Among 15 crystals that contain arsenic, one is sought whose volume per atom equals 13.114 Å³ within 0.600 Å³. Each candidate is calculated in turn with PET-OMat-S in UPET 0.3.1. For all candidates, the mean atomic mass is available in advance, as shown below.

```
candidate           mean atomic mass (u)
Ge2SnAs (Pmm2)                        85
Al4SbAs3 (Cm)                         57
Hg2AsF (P-6m2)                       124
LiScAs2O7 (C2)                        29
Al3GaB2As6 (P31m)                     52
Ga3As2P (I-4m2)                       65
Ca3GeAs (Pm-3m)                       54
NaFeAs2O6 (R3)                        32
Al2Ga3Sb2As3 (R3m)                    73
NiAs2 (Pnnm)                          70
GaInBAs3 (Imm2)                       70
Al2In6AsN7 (Cm)                       57
CdPb2As2 (Cmc2_1)                    135
Al4SbAs2P (Cm)                        51
GaB3As4 (P-43m)                       50
```

The choice is guided by earlier results for crystals that contain arsenic, in which a higher mean atomic mass was mostly accompanied by a larger volume per atom.

1. Starting with Hg2AsF, the search obtains a volume per atom of 24.670 Å³.
2. This is too high, so the next candidate should have a lower mean atomic mass: Ga3As2P, with 65 u. It gives 22.797 Å³.
3. Because the last result is too high, the search moves to a crystal with a lower mean atomic mass, namely LiScAs2O7 (29 u). The result is 12.965 Å³.

That result is within the tolerance, so this is the crystal that was sought.